Tuning the Fermi velocity of MnCo2Si (Heusler) by biaxial strain in the (001) plane

Using VASP with TM, we search for the biaxial strain in the (001) plane giving MnCo2Si (Heusler) a Fermi velocity of 5.07 ×10⁵ m/s, within 0.01 ×10⁵ m/s. The available settings are -2.4, -1.2, 0, +1.2 and +2.4 %, and runs are limited to these.

At −1.2 %, the first result is 5.05 ×10⁵ m/s. That is too low, and one run does not show which way to go, so a second run follows at +1.2 %. It gives 4.96 ×10⁵ m/s. Since the value moved away, we try −2.4 % instead, which yields 5.07 ×10⁵ m/s. Since this falls within the tolerance, no further run is needed.